**Which biaxial strain in the (010) plane gives Pt8Si7Ge (Cm) the density we want**

Goal: find the biaxial strain in the (010) plane at which the density of Pt8Si7Ge (Cm) is 12.068 g/cm³, give or take 0.008 g/cm³. The calculations are done with PBE in GPAW 26.7.0. The available settings are -0.5, 0, +0.5 and +1 %, and no others can be run.

We start at +0.5 % and get 12.116 g/cm³. Running +1 % next gives 12.066 g/cm³. The choice of side comes from the fact that stretching a crystal usually lowers its density, and the value before it was too high. The target of 12.068 g/cm³ is met within the tolerance, and the search ends here.